### Dependence of the density of LiSb2 (Cmcm) on the biaxial strain in the (100) plane and search for a target value

Runs at different values of the biaxial strain in the (100) plane were performed with PBEsol in VASP 6.6.1 in order to bring the density of LiSb2 (Cmcm) to 5.904 g/cm³, within 0.005 g/cm³. The set of settings for which runs are possible is limited to -0.75, 0, +0.75 and +1.5 %.

Starting at 0 %, the calculation yields 5.880 g/cm³. Because stretching a crystal usually lowers its density, and the current value is too low, the search was moved to −0.75 %. There, 5.902 g/cm³ was obtained. This is within the tolerance of the target, 5.904 g/cm³, and the search was ended after two runs.